**Identifying crystals of space group Cm with a target minimum direct gap**

Using Quantum ESPRESSO 7.5 at the PBE level, we calculate the minimum direct gap of 9 crystals of space group Cm one at a time until a value of 4.585 eV, within 0.200 eV, is found. The candidates are listed below together with their mean nearest-neighbour distance, as obtained in earlier calculations.

| candidate | mean nearest-neighbour distance (Å) |
|---|---|
| Li2AsPS6 | 2.1848 |
| MgCd7Te5Se3 | 2.7464 |
| Zr2HfTiO8 | 2.0173 |
| Al4Ga4P7N | 2.2709 |
| KScCd2F8 | 2.1032 |
| La2SiGeO7 | 1.8241 |
| Y2SiGeO7 | 1.7955 |
| GaIn3P4 | 2.4835 |
| Sc2SiGeO7 | 1.7621 |

Among crystals of space group Cm, previous calculations show that a larger mean nearest-neighbour distance generally accompanies a smaller minimum direct gap. The selection is informed by this correlation.

The search starts with La2SiGeO7, yielding 4.321 eV. The result is below the target, so Sc2SiGeO7, with a smaller mean nearest-neighbour distance of 1.7621 Å, is calculated next and gives 4.499 eV. This crystal thus satisfies the target, and the search ends after two runs in total.